Candidates for a target band gap among crystals of three elements

Among 10 crystals of three elements, a crystal with a band gap of 0.698 eV ± 0.100 eV is sought. Candidates are calculated one by one with PBE+U in VASP.

Each candidate is listed with its mean atomic mass, which is already known.

```
candidate         structure  mean atomic mass (u)
HgPbS2                 P3m1                 118.0
ZrMnO3                  R-3                  38.8
HfPbO3     cubic perovskite                  86.7
Sn3Te2S               P-3m1                 107.2
ErYCu2              Heusler                  95.8
MgGeP2                I-42d                  39.7
BaVO3      cubic perovskite                  47.3
LuYCu2              Heusler                  97.7
Zn2TeSe                P3m1                  84.3
PbTiO3                 Amm2                  60.6
```

For crystals of three elements, earlier results indicate that the band gap is mostly smaller when the mean atomic mass is higher. This is used to select candidates.

The first candidate is PbTiO3. Its band gap comes out as 2.228 eV. The value is above the target. The next candidate, ErYCu2, has a higher mean atomic mass (95.8 u) and gives 0.000 eV. The straight line through the two latest results reaches the target near a mean atomic mass of 84.8 u. The nearest candidate left is Zn2TeSe, at 84.3 u, which gives 0.648 eV. Zn2TeSe meets the target with 0.648 eV, after three runs.